Screening crystals of space group Cmcm by volume per atom

From 10 crystals of space group Cmcm, find one with a volume per atom of 15.07 Å³, to within 0.50 Å³. Candidates are calculated singly with PBE+U in VASP.

For all candidates, the mean atomic mass is given below:

| candidate | mean atomic mass (u) |
|---|---|
| CsGdHgSe3 | 121 |
| LiNiGeO4 | 29 |
| K3MnPdO4 | 38 |
| TiVAgO4 | 39 |
| K4MnAuO5 | 44 |
| KNa2NiO3 | 27 |
| CsTiMnF7 | 37 |
| YMg2VO6 | 28 |
| EuPt2PC | 117 |
| EuIn4Cu | 112 |

To choose the next candidate, use the trend seen earlier for crystals of space group Cmcm: those with a higher mean atomic mass mostly have a larger volume per atom.

The search begins with YMg2VO6, which gives 13.63 Å³. Below the target: a higher mean atomic mass is needed, and CsTiMnF7, at 37 u, gives 15.30 Å³. That matches the target of 15.07 Å³, and the search stops after two runs.